One at a time, 12 crystals of three elements are calculated with PBE in GPAW 26.7.0 until one gives a band gap of 6.5 eV within 0.2 eV. The structures used here come from relaxations with LDA. The mean atomic mass of each candidate is already known and listed below.

```
candidate,structure,mean atomic mass (u)
WMoSi4,Cmmm,65.36
Li2TeO3,Cc,31.58
Si3GeO8,Immm,23.74
VCoTe4,Cmmm,103.38
ZrGe2O6,C222,36.94
KYAl8,C2/m,34.39
Ta4Si3Ge,Cmmm,110.09
Li6MgCl8,Fm-3m,23.30
GaAlSb2,F-43m,85.06
Fe5Co3Ni2,P4/mmm,57.34
ZrWO5,I4mm,50.72
Al4AsP3,Amm2,34.47
```

Within crystals of three elements, previous results link a higher mean atomic mass mostly to a smaller band gap. The next candidate is chosen with this in mind.

First in line is Fe5Co3Ni2, with a band gap of 0.0 eV.

Next is Li6MgCl8, whose mean atomic mass of 23.30 u is lower. Its result is 6.4 eV.

Since this agrees with the target of 6.5 eV, the search ends with this crystal.